The aim is to find, among 10 crystals of space group R-3m, a crystal whose maximum atomic spin moment is 0.562 μB within 0.070 μB. We use PBE in SIESTA and calculate one candidate at a time. The density of states near the Fermi level of each candidate is known from previous calculations and is given in the table.

```json
[
  {"candidate": "Fe2Co4SiPb", "DOS within 0.2 eV of the Fermi level (states/eV per atom)": 0.6},
  {"candidate": "NaVS2", "DOS within 0.2 eV of the Fermi level (states/eV per atom)": 1.1},
  {"candidate": "Mn2HgIr4Ge", "DOS within 0.2 eV of the Fermi level (states/eV per atom)": 0.6},
  {"candidate": "Ni3Ru", "DOS within 0.2 eV of the Fermi level (states/eV per atom)": 1.7},
  {"candidate": "FeNi", "DOS within 0.2 eV of the Fermi level (states/eV per atom)": 0.9},
  {"candidate": "FePd", "DOS within 0.2 eV of the Fermi level (states/eV per atom)": 0.9},
  {"candidate": "FeNi3", "DOS within 0.2 eV of the Fermi level (states/eV per atom)": 1.2},
  {"candidate": "FePt", "DOS within 0.2 eV of the Fermi level (states/eV per atom)": 0.8},
  {"candidate": "Co2RhIr", "DOS within 0.2 eV of the Fermi level (states/eV per atom)": 1.5},
  {"candidate": "Mn2InNi4Sb", "DOS within 0.2 eV of the Fermi level (states/eV per atom)": 0.6}
]
```

Earlier work on crystals of space group R-3m shows that their maximum atomic spin moments mostly fall as their densities of states near the Fermi level grow, so the density of states near the Fermi level of a candidate is a fair guide to its maximum atomic spin moment. The search begins with FePt. Its calculated maximum atomic spin moment is 2.977 μB. This is too high, so we go to a crystal with a higher density of states near the Fermi level: Ni3Ru, whose density of states near the Fermi level is 1.7 states/eV per atom. It gives 0.550 μB. Ni3Ru gives 0.550 μB, which meets the target. We needed two runs.